This part looks for a crystal among 14 crystals that contain nitrogen whose band gap is 3.3 eV, with a tolerance of 0.2 eV. Candidates are calculated one after the other with r2SCAN+D3(BJ), using the unnamed plane-wave code. A separate method, r2SCAN, was used to relax the crystal structures before these calculations were made.

The table below lists the known mean atomic mass for each of the candidates.

\begin{tabular}{lr}
\hline
candidate & mean atomic mass (u) \\
\hline
TiGe3N4O2 (P1) & 35.4 \\
La3Mo2N3O4 (I-4m2) & 59.6 \\
Sc2GaIn2N5 (C2/m) & 45.9 \\
Si2N2O (Cmc2\_1) & 20.0 \\
Ga6As3P2N (Cm) & 59.9 \\
Y4TaN5 (I4) & 60.7 \\
La3Ti2N3O4 (I-4m2) & 51.5 \\
SiGe3N4O2 (P1) & 33.4 \\
La3Ta2N3O4 (I-4m2) & 73.7 \\
In5P3N2 (R3m) & 69.5 \\
La3Ge2N3O4 (I-4m2) & 55.7 \\
Sc3AlGa2N6 (Cm) & 32.1 \\
Ge2N2O (Cmc2\_1) & 37.9 \\
Ti3GeN4O2 (P1) & 30.4 \\
\hline
\end{tabular}

For crystals that contain nitrogen, previous calculations suggest that a higher mean atomic mass usually goes together with a smaller value of the band gap. The search made use of this trend.

In5P3N2 is calculated first, with a result of 0.0 eV.

This is too low, so the next candidate has a lower mean atomic mass: TiGe3N4O2, with 35.4 u. It gives 3.3 eV.

This is within the tolerance of the target, so this crystal is the one that was looked for.